### Among silver-doped crystals, one with the right substitution energy

The goal is a crystal with a substitution energy of 7.1 eV, within 0.1 eV, from a pool of 10 silver-doped crystals. Calculations with SevenNet-l3i5, run in SevenNet 0.13.0, check the candidates one by one.

Earlier calculations give the distance to the site's neighbours of each candidate, as listed below.

```
candidate,crystal structure,defect,mean distance to neighbours (Å)
Mg3Zn5O8,P3m1,"Ag-doped, cell of 48 atoms",2.30
LiCl,rock salt,"Ag-doped, cell of 54 atoms",2.70
TlBi2,P6/mmm,"Ag-doped, cell of 36 atoms",3.64
Li3Au,Fm-3m,"Ag-doped, cell of 32 atoms",2.75
CdS,wurtzite,"Ag-doped, cell of 36 atoms",2.57
GeO2,P4_2/mnm,"Ag-doped, −2% biaxial strain in the (001) plane, cell of 24 atoms",2.04
MgB2,P6/mmm,"Ag-doped, cell of 72 atoms",2.54
Lu2MgS4,spinel,"Ag-doped, cell of 28 atoms",2.55
Mg,hcp,"Ag-doped, cell of 36 atoms",3.12
MgCu2,cubic Laves,"Ag-doped, cell of 24 atoms",2.59
```

Among silver-doped crystals, a larger distance to the site's neighbours has mostly gone with a lower substitution energy in earlier results, and the search uses this to pick candidates. First up is Ag-doped Mg3Zn5O8, which gives 3.6 eV. The result is too low. Aiming higher, we pick a candidate with a smaller distance to the site's neighbours, namely Ag-doped GeO2 with 2.04 Å, and obtain 7.1 eV. This is the crystal the search was looking for, found after two runs.